## A prescribed strain normal to the plane for SrTiGeO5 (P2_1/c) and the biaxial strain in the (001) plane required to reach it

The biaxial strain in the (001) plane at which the strain normal to the plane of SrTiGeO5 (P2_1/c) attains -0.77 %, to within 0.20 %, is to be determined. For this purpose, calculations are carried out with PBEsol using the unnamed code. The settings open to calculation are restricted to -2.4, -1.2, +1.2 and +2.4 %.

The search is begun at -1.2 %, where 0.87 % is obtained. Because the current result is too high and a crystal that is stretched in a plane usually gets thinner across it, the search proceeds to +2.4 %. The value found there is -1.63 %. A straight line through the last two runs reaches the target at about +1.2 %. The nearest available setting is +1.2 %, which gives -0.83 %. This is within the tolerance, and the search ends.